Which share of Si replaced by Al gives ScNbSi (Fmmm) the wanted lattice parameter a

The lattice parameter a of ScNbSi (Fmmm) is to be brought to 5.1545 Å (tolerance 0.0020 Å) by varying the share of Si replaced by Al. Each run uses PET-OMAD-S in UPET 0.3.1. Only the following settings are open for runs: 0, 8.33, 12.5 and 25 %.

Starting at 12.5 %, the result is 5.1726 Å. The value is above the target, and the direction is not yet known. Second run at 0 % gives 5.1548 Å. The target was 5.1545 Å, and this result is within tolerance. Done.